Among 14 crystals of two elements, I searched for one with a maximum zone-centre phonon frequency without LO shift of 188 cm⁻¹, to within 20 cm⁻¹, calculating candidates one by one with PET-OMat-S in UPET. Earlier calculations give the following volume per atom for the candidates:

| candidate | volume per atom (Å³) |
|---|---|
| PdAs2 (C2/c) | 20.55 |
| Ti3N (P6_322) | 13.83 |
| LaP (rock salt) | 27.71 |
| TiBe (CsCl type) | 12.60 |
| AlAg (WC type) | 16.83 |
| Ge4Sn (I-4m2) | 26.37 |
| MoGe3 (Pm-3n) | 16.14 |
| VNi2 (I4/mmm) | 11.58 |
| PdIr2 (I4/mmm) | 14.77 |
| Zn3As2 (P4_2/nmc) | 21.15 |
| Li3Ag (Fm-3m) | 16.78 |
| Co4Rh (R-3m) | 11.71 |
| Co4N (Pm-3m) | 10.29 |
| Ta5W3 (Im-3m) | 17.35 |

In earlier results for crystals of two elements, the volume per atom and the maximum zone-centre phonon frequency without LO shift mostly move in opposite directions, with a larger volume per atom usually meaning a lower maximum zone-centre phonon frequency without LO shift. This guides my choice. The first run, on Co4Rh, gives 260 cm⁻¹. The result is too high. Next is PdIr2, whose volume per atom is larger at 14.77 Å³, and it gives 189 cm⁻¹. So this is the one, found after two runs.